Task: find the strain along [001] under uniaxial stress at which the density of ZrN (rock salt) reaches 7.18 g/cm³, within 0.01 g/cm³. Calculations use SevenNet-l3i5 in SevenNet. We can run at -2.4, -1.6, -0.8 and 0 % and at no other setting.

Start at -0.8 %. Result: 7.15 g/cm³. The last result was too low. The next step follows because stretching a crystal usually lowers its density. It is -1.6 %, which gives 7.18 g/cm³. The result is close enough to 7.18 g/cm³. The search ends here, after two runs.